# A target mean nearest-neighbour distance among crystals of space group C222_1 that contain oxygen

Among 9 crystals of space group C222_1 that contain oxygen, we search for one with a mean nearest-neighbour distance of 1.41 Å within 0.02 Å, calculating each candidate separately with r2SCAN in the unnamed code. For every candidate, the mean atomic mass is known beforehand, as shown below.

```
candidate  mean atomic mass (u)
CO2                       14.67
SnSiO4                    35.13
SiGeO4                    27.45
NaLiAl2O4                 18.49
SiCO4                     17.35
SiO2                      20.03
TiO2                      26.62
SnO2                      50.24
GeO2                      34.88
```

Among crystals of space group C222_1 that contain oxygen, a higher mean atomic mass has mostly come with a larger mean nearest-neighbour distance in earlier results. The search used this to decide which candidate to try.

The first calculation, for GeO2, gives 1.73 Å.

Since the value is too high, the next candidate is CO2, with a lower mean atomic mass of 14.67 u. Its result is 1.38 Å.

A straight line through the last two results puts the target at a mean atomic mass of about 16.40 u. Of the remaining candidates, SiCO4 comes nearest (17.35 u), and it gives 1.42 Å.

This crystal is therefore the one the search was looking for.